A search was undertaken among 12 crystals of space group Pmm2 for a maximum zone-centre phonon frequency without LO shift of 262.81 cm⁻¹, within 9.00 cm⁻¹. Candidates are treated individually, with PET-OMat-S in UPET. The known values of mean atomic mass for the candidates are collected in the table below.

```
candidate     mean atomic mass (u)
Co3Au3Sn2                      126
Hf2Ti3Nb3Si8                    63
Sn2SeS                          87
YAlAsP                          55
In2Ni3Pd3Sb2                    97
Be3BiP                          53
Zn3Ag3Sn2                       95
YHf2V                          124
In4As3P                         89
In2Ni3Cu2Ag                     80
Zr4SiGe3                        76
TiNi3Ir3W                      123
```

Earlier results for crystals of space group Pmm2 show that those with a higher mean atomic mass mostly have a lower maximum zone-centre phonon frequency without LO shift, and this guides the choice of candidates.

The search started from Hf2Ti3Nb3Si8, for which the calculated maximum zone-centre phonon frequency without LO shift is 390.62 cm⁻¹. The last result is too high, so a crystal with a higher mean atomic mass was taken next: Zn3Ag3Sn2, with a mean atomic mass of 95 u. It gave 160.63 cm⁻¹. A straight line through the last two results places the target at a mean atomic mass of about 81 u. Of the remaining candidates, In2Ni3Cu2Ag comes nearest, at 80 u, and it gave 224.63 cm⁻¹. A linear estimate from the last two results suggests a mean atomic mass of roughly 71 u. The closest remaining candidate is Zr4SiGe3, with 76 u, whose calculation yielded 324.14 cm⁻¹. The search has concluded without a match. On the basis of the results so far and the rule that guided the search, the wanted crystal should have a mean atomic mass between 76 u and 80 u, but none of the untried candidates falls in that interval. The closest result was that of In2Ni3Cu2Ag, at 224.63 cm⁻¹.